**Determination of the biaxial strain in the (0001) plane required for a target mean nearest-neighbour distance in Fe3Co2Ni (P-3m1)**

The mean nearest-neighbour distance of Fe3Co2Ni (P-3m1) was calculated with LAMMPS 22 Jul 2025 at the EAM level for several values of the biaxial strain in the (0001) plane, until a value of 2.4281 Å was reached within 0.0010 Å. The search is limited to the values 0, +0.75, +1.5 and +2.25 %, at which calculations can be performed.

The first calculation, performed at 0 %, yielded 2.4544 Å.

The first run sat at the edge of the available settings and exceeded the target. The search therefore moved inward to +0.75 %, where the result was 2.4454 Å.

A linear estimate based on the last two results places the target near +2.19 %. The closest available setting is +2.25 %, at which 2.4284 Å was obtained.

The target is thus reached at +2.25 %, with 2.4284 Å, after three runs in total.

The table below gives all of the preceding runs, arranged in the order of their execution.

| strain (%) | mean nearest-neighbour distance (Å) |
|---|---|
| 0 | 2.4544 |
| 0.75 | 2.4454 |
| 2.25 | 2.4284 |